## Picking a crystal by elastic constant C12 among crystals that contain indium

Which of 10 crystals that contain indium has an elastic constant C12 of 57 GPa, within 5 GPa? The elastic constant C12 is calculated with SevenNet-0+D3(BJ) in SevenNet, one candidate at a time.

For each candidate, the mean nearest-neighbour distance was obtained in earlier calculations. The values are collected here.

```
candidate	mean nearest-neighbour distance (Å)
Ga5In2N7 (I-4m2)	1.993
In2BiAs (P-4m2)	2.738
ScAl6InN8 (R-3m)	2.059
GaInSe2 (R3m)	2.567
In4BiSb3 (P-4m2)	2.847
La2InFeO6 (R-3)	2.105
In2HgS4 (I-4)	2.497
AlIn6Sb7 (R3)	2.777
AlGa3In2P6 (P3m1)	2.387
In2BiSb (P-4m2)	2.864
```

Among crystals that contain indium, earlier results show that a larger mean nearest-neighbour distance mostly goes with a lower elastic constant C12. We use this to choose the next candidate. First, ScAl6InN8 is calculated, giving 143 GPa. That is too high, so the next candidate should have a larger mean nearest-neighbour distance: In2BiAs, with 2.738 Å. It gives 32 GPa. Next, a linear estimate from the last two results gives a mean nearest-neighbour distance of about 2.585 Å, so GaInSe2 (2.567 Å) is calculated. It gives 29 GPa. The result for GaInSe2 moved away from the target, against the rule of thumb, so mean nearest-neighbour distance is not all that counts. The search goes on. Since the result is too low, we pick a crystal with a smaller mean nearest-neighbour distance, namely AlGa3In2P6 (2.387 Å), and get 58 GPa. That is within the tolerance, so this crystal is the answer, found after four runs.